One at a time, 15 crystals that contain niobium are calculated with PBEsol in Quantum ESPRESSO 7.5 until one reaches a density of 11.254 g/cm³, within 0.300 g/cm³. The table lists the known mean atomic mass of each candidate.

```
candidate,structure,mean atomic mass (u)
NbVAg2O6,Fm-3m,46
TaNbAl2Pb4O12,I4/mmm,67
Na2NbBiO6,R-3,44
Ti2NbVSe8,Pmmm,73
NbAl2Ru,I-4m2,62
Nb2O2F3,C2/c,39
Nb4N5,I4/m,49
TaNbCN,P4/mmm,75
TaNb2N3,P-3m1,68
LiTaNbInN4,I-4m2,56
Ba2TiNbO6,P4/mmm,51
LiNbSe3,C2/m,67
Li4NbO4,I4/m,21
TaNbC2,P4/mmm,74
Nb5VPt2,P-4m2,113
```

In earlier results for crystals that contain niobium, those with a higher mean atomic mass mostly have a higher density. The choice of candidate follows this trend.

First calculated is NbAl2Ru: 6.891 g/cm³. The value falls short of the target, which points to a higher mean atomic mass. Nb5VPt2, with 113 u, gives 11.520 g/cm³. This crystal fits the target, and no further candidates are needed.